# Finding the pressure that gives AlCo (CsCl type) its wanted density

For AlCo (CsCl type), we search for the pressure that yields a density of 7.03 g/cm³ within 0.03 g/cm³, running LDA calculations in GPAW. Only the settings 0, 5, 10, 15 and 20 GPa enter the calculations, so the answer must come from among them.

The first run, at 0 GPa, gives 6.50 g/cm³. The search now has a value that is too low. Because pressure raises the density, it turns to 10 GPa, and this run produces 6.79 g/cm³. The linear estimate from the last two runs points to about 18.3 GPa. We run the nearest available setting, 20 GPa, and obtain 7.04 g/cm³. The value now falls within the tolerance, which ends the search after three runs.

The table below lists every run described above, in the order in which it was made.

```
pressure (GPa)  density (g/cm³)
0                          6.50
10                         6.79
20                         7.04
```